Calculations with PET-MAD-S 1.6 in UPET are used to determine the biaxial strain in the (0001) plane at which ZrTi2MoN4 (R3m) attains a volume per atom of 10.182 Å³, to within 0.007 Å³. It should be kept in mind that the available settings are restricted to -1.5, -1, -0.5 and 0 %, and no calculation can be performed between or beyond them.

Starting at 0 %, one obtains 10.274 Å³. It is known that stretching a crystal usually gives it more volume. With the current value too high, this fixes the side on which the search must continue, and the run with -0.5 % returned 10.226 Å³. The last two runs, joined by a straight line, suggest that the target is reached at about -0.96 %. We therefore take -1 %, the nearest setting, and obtain 10.182 Å³. That is close enough to 10.182 Å³, so no further run is needed.